### The lattice parameter b of Al2Ga2AsP3 (Amm2) versus the share of Ga replaced by In, and where it meets the target

Using GFN1-xTB in tblite, I searched for the share of Ga replaced by In at which Al2Ga2AsP3 (Amm2) has a lattice parameter b of 8.027 Å, within 0.008 Å. Runs were only possible at 0, 25, 50 and 75 %, so the answer is limited to those points.

A first run at 75 % yields 8.094 Å. With the first run at the end of the range already too high, the search could only move one way. Running 25 % gave 7.981 Å. Linearly, the last two runs point to about 45 %. I used 50 %, the nearest setting, and got 8.029 Å. Close enough: the result is within tolerance, and three runs were needed in total.